### A target minimum direct gap among crystals of space group Cm

To find a crystal with a minimum direct gap of 6.363 eV, within 0.080 eV, among 11 crystals of space group Cm, we calculate the minimum direct gap of the candidates one by one, with PBE in GPAW with local orbitals.

Each candidate's mean atomic mass is known in advance. Here they are.

| candidate | mean atomic mass (u) |
|---|---|
| Mg5Te3Se2 | 66.2 |
| ScInN2 | 46.9 |
| CdPbSeS | 107.7 |
| ZnCdSeS | 72.2 |
| Ge2SnSe3 | 83.5 |
| SiO2 | 20.0 |
| Mg2Hg3Te4S | 119.3 |
| Ca2Mg4Bi3As | 87.9 |
| Si5SnC6 | 27.6 |
| Cd5Te3Se2 | 110.3 |
| Cd4SeS3 | 78.1 |

Earlier results for crystals of space group Cm show that those with a higher mean atomic mass mostly have a smaller minimum direct gap, and this guides the choice.

1. Our first choice is ScInN2. The result is 1.506 eV.
2. Since the value is too low, we pick a candidate with a lower mean atomic mass. That is SiO2, at 20.0 u, which yields 6.340 eV.

The search is complete after two runs, since this crystal meets the requirement.